For TiS (WC type), the thickness of a film with (11-20) faces is sought that yields a mean nearest-neighbour distance of 2.411 Å, with a tolerance of 0.001 Å. Answers are obtained from LDA calculations carried out with SIESTA 5.4.2. The available runs are restricted to settings of 6.4, 8.1, 9.7 and 11.3 Å.

We begin at 9.7 Å, which gives 2.405 Å.

The first value is below the target, and a single point cannot show the trend. A run at 11.3 Å therefore follows, giving 2.411 Å. This value lies within the tolerance, and the search therefore ends after two runs.